# Searching films that contain germanium for a target ionisation energy

The task is to find a crystal with an ionisation energy of 4.670 eV, within 0.070 eV, among 14 films that contain germanium. Calculations run one by one with PBE in CP2K. The crystal structures were relaxed beforehand with PBEsol.

Known band gaps from earlier calculations, listed by candidate:

| candidate | crystal structure | film | band gap (eV) |
|---|---|---|---|
| GeSn2Te2S(11-20) | P3m1 | 6.3 Å | 0.35 |
| Si3GeH(010) | – | 13 Å, H-capped, H at the surface | 0.77 |
| SiGe(010) | Cm | 7.9 Å, H-capped | 1.23 |
| MgGeN2(11-20) | P3m1 | 8.0 Å | 0.76 |
| Ge5Te3S2(010) | Cm | 6.0 Å | 0.57 |
| Ge2TeSe(11-20) | R3m | 6.1 Å | 0.51 |
| Mg3Zn5Ge2O10(11-20) | – | 8 Å, Ge at the surface | 2.24 |
| Si3GeF(010) | – | 13 Å, H-capped, F at the surface | 0.64 |
| Si5Ge(100) | Imm2 | 3.9 Å, H-capped | 2.15 |
| Si2GeC(100) | Pmn2_1 | 9.7 Å | 0.35 |
| SiGe2Sn(11-20) | P3m1 | 4.1 Å, H-capped | 2.61 |
| SiGe5C2(11-20) | P3m1 | 9.0 Å | 0.19 |
| SiGeSn(100) | Ima2 | 4.1 Å, H-capped | 1.85 |
| ZrGeO4(100) | I-4m2 | 5.7 Å | 2.64 |

Among films that contain germanium, a larger band gap mostly goes with a higher ionisation energy. This is known from earlier results. The search uses it to pick candidates. Candidate 1 is SiGe2Sn(11-20). The calculated ionisation energy is 5.494 eV. The value is too high, so the search moves to a smaller band gap. SiGeSn(100) has 1.85 eV, and its result is 4.937 eV. By a straight line through the last two points, the target lies at a band gap of about 1.49 eV. The next pick is SiGe(010) (1.23 eV), which gives 4.642 eV. This crystal fits. The search is complete after three runs.